I want to know at which share of Sr replaced by Ca the transverse speed of sound of SrO (rock salt) comes to 4.70 km/s, within 0.07 km/s. To find out, I run PET-OMAD-S calculations in UPET. I can only run the calculation at the following settings: 0, 25, 50, 75 and 100 %.

At 75 % the calculation gives 4.27 km/s. Since the result lies below the target and one run says nothing about the direction, I add a run at 100 %, which gives 4.71 km/s. This result lies within the tolerance of the target value, so no further run is needed.